**Which of the crystals of space group C2/m that contain oxygen meets a formation energy target**

Question: which of 10 crystals of space group C2/m that contain oxygen has a formation energy of -2.38 eV/atom, within 0.05 eV/atom? The formation energy is calculated for one candidate at a time with LDA in CP2K 2026.2.

Earlier calculations give the following mean nearest-neighbour distance for the candidates.

```
candidate     mean nearest-neighbour distance (Å)
MgSb2O6                                    1.9428
Bi4SbIO4                                   2.4945
Sc2Ti2O7                                   1.8549
Sc2InCu3O6                                 1.8870
MgP2O6                                     1.5800
YInCu2O4                                   1.9035
Zn2Al2GaInO8                               1.9378
MgBi2O6                                    2.0273
GaInCu2O4                                  1.8854
MgAs2O6                                    1.7252
```

Among crystals of space group C2/m that contain oxygen, those with a larger mean nearest-neighbour distance have mostly had a higher formation energy in earlier results. The choice follows this trend.

First run on MgBi2O6: -1.13 eV/atom. Since the value is above the target, MgP2O6 follows, with its smaller mean nearest-neighbour distance of 1.5800 Å. It gives -2.41 eV/atom. The target was -2.38 eV/atom, and this crystal meets it. Search stopped after two runs.